Runs with PBE in VASP are to find the share of Te replaced by Se at which the maximum zone-centre vibration frequency of Te (P3_121) is 237.9 cm⁻¹, within 5.0 cm⁻¹. Settings other than 0, 33.3, 66.7, 83.3 and 100 % cannot be run.

Beginning at 66.7 %: 198.0 cm⁻¹. The value is below target. One run does not show which way to go, so 33.3 % is tried next, giving 165.8 cm⁻¹.

Wrong direction. Next 83.3 %, on the other side: 221.9 cm⁻¹. A straight line through the last two runs reaches the target near 98 %. The nearest available setting is 100 %, which gives 235.6 cm⁻¹. That meets the target of 237.9 cm⁻¹ within tolerance after four runs. Search complete.